Among 12 films with (11-20) faces, the aim is to find a crystal with an ionisation energy of 5.910 eV, within 0.060 eV. The calculations use rev-vdW-DF2 in CP2K 2026.2 and treat one candidate at a time. Structural relaxation had been done earlier, with PBEsol.

The table below collects the band gap of the candidates, as found in earlier calculations.

\begin{tabular}{lrrr}
\hline
candidate & crystal structure & film & band gap (eV) \\
\hline
Pb3SeS2(11-20) & P-3m1 & 8.4 Å & 1.2 \\
Al2SbAs(11-20) & P3m1 & 8.4 Å & 1.3 \\
ZnSnSbAs(11-20) & R3m & 8.5 Å & 0.2 \\
In5As2P3(11-20) & R3m & 8.4 Å & 1.1 \\
Al2GaAs2P(11-20) & P3m1 & 4.0 Å & 1.9 \\
CaScTlN2(11-20) & R3m & 5.1 Å & 1.1 \\
Al2AsP(11-20) & R3m & 9.9 Å & 0.9 \\
NaTaO3(11-20) & R3c & 8.2 Å & 2.9 \\
Zn3Hg2S5(11-20) & R3m & 5.9 Å & 1.8 \\
SiGe3Sn2(11-20) & P3m1 & 6.3 Å, H-capped & 1.2 \\
MgSnN2(11-20) & P3m1 & 6.8 Å & 0.5 \\
CdHgTeSe(11-20) & R3m & 8.9 Å & 0.8 \\
\hline
\end{tabular}

For films with (11-20) faces, earlier results indicate that the band gap and the ionisation energy tend to rise together: a larger band gap mostly means a higher ionisation energy. The choice of candidates follows this.

The first candidate is Al2SbAs(11-20), and its ionisation energy comes out as 5.154 eV. With the value too low, a candidate with a larger band gap follows. Al2GaAs2P(11-20), whose band gap is 1.9 eV, gives 5.776 eV. The result is too low. Turning to a larger band gap, the next candidate is NaTaO3(11-20) (2.9 eV), which gives 6.773 eV. Taken together, the results so far and the rule that guided the search place the band gap of the wanted crystal between 1.9 eV and 2.9 eV. None of the candidates still untried falls within that interval, so the search ends here after three runs. The closest result was that of Al2GaAs2P(11-20), at 5.776 eV.